To locate the pressure giving a band gap of 5.2 eV (within 0.1 eV) for NaBr (rock salt), a series of r2SCAN calculations was run in VASP. The grid of settings comprised 0, 1.5, 3 and 6 GPa only.

A first calculation was made at 0 GPa and gave 5.0 eV. A value that was too low came from the first run, which used an extreme setting. The remaining settings all lay on one side, so 1.5 GPa was taken next, with a result of 5.2 eV. This lay close enough to the target of 5.2 eV, and the search stopped after two runs.